Searching crystals that contain tin for a given elastic constant C11

Calculations with PET-MAD-S 1.6, run in UPET, are made one candidate at a time to find which of 12 crystals that contain tin reaches an elastic constant C11 of 136.3 GPa, within 10.0 GPa.

The volume per atom of each candidate is known from earlier calculations and is listed below.

```
candidate,structure,volume per atom (Å³)
Rb4SnS4,P-43m,34.058
Cs2GeSnBr6,P4/mmm,36.856
Ge4Sn2Pb3C,R3m,28.190
NaSn3,Cu3Au type,26.078
Si4Ge2SnC3,P3m1,15.290
InCuAuSn,P3m1,20.474
Ga2CuSnN4,P-6m2,12.041
Mg2GeSnP4,I-4,23.663
Si3Ge3Sn2C2,R3m,19.092
Ge2SnN4,R3m,11.019
Si3Sn4Pb9,P3m1,35.598
Zn2Sn,antifluorite,21.291
```

For crystals that contain tin, earlier results suggest that the volume per atom and the elastic constant C11 tend to move in opposite directions. Candidates with a larger volume per atom are therefore expected to have a lower elastic constant C11. We start with Zn2Sn, which gives 65.6 GPa. Too low. A smaller volume per atom should help, so Si3Ge3Sn2C2 (19.092 Å³) comes next and yields 134.3 GPa. With this result, the search has found its crystal after two runs.